**Si9Ge5 (Imm2): mean nearest-neighbour distance as controlled by shear strain between [100] and [001]**

The aim is to find the shear strain between [100] and [001] at which Si9Ge5 (Imm2) has a mean nearest-neighbour distance of 2.3718 Å (tolerance 0.0005 Å). Calculations were run with Tersoff in LAMMPS 22 Jul 2025. The available settings are limited to 0, +1.12, +2.25 and +3.38 %.

A first calculation at 0 % returns 2.3785 Å. The first run used a setting at one end of the available range, and its value was too high. Only settings on one side therefore remain, and the next is +1.12 %, which gives 2.3755 Å. On a straight-line estimate the target falls at about +2.5 %, so the next run is at the nearest setting, +2.25 %. It gives 2.3721 Å. This is within the tolerance of the target, so the search ends here.